# Worked example: a target effective electron mass among crystals that contain tin

Among 11 crystals that contain tin, we seek an effective electron mass of 0.148 mₑ, within 0.020 mₑ. Each trial is one PBE calculation in CP2K 2026.2. Start from band gap, known for each candidate from earlier calculations.

| candidate | structure | band gap (eV) |
|---|---|---|
| BaSrTiSnO6 | Pmm2 | 2.1 |
| Mg2HfSnO6 | R3 | 3.7 |
| SiSnC2 | P3m1 | 1.3 |
| Sr3Ti2SnO9 | P4/mmm | 1.8 |
| Ti2Sn3O10 | Cmmm | 1.5 |
| Cs4SnO4 | C2/c | 2.2 |
| SiGe2SnO8 | C2 | 2.7 |
| Ca2HfSnO6 | P4mm | 3.0 |
| Cd2SiSnN4 | Pc | 0.7 |
| GeSnO4 | P2_1/m | 0.7 |
| SiSn3O8 | P2/m | 0.9 |

Earlier results for crystals that contain tin show band gap and effective electron mass mostly rising together: a larger band gap, a larger effective electron mass. The next candidate is chosen accordingly. Candidate 1 is Sr3Ti2SnO9, which gives 0.630 mₑ. Too high, so the next pick has a smaller band gap: Cd2SiSnN4, 0.7 eV, giving 0.138 mₑ. This crystal meets the tolerance and ends the search.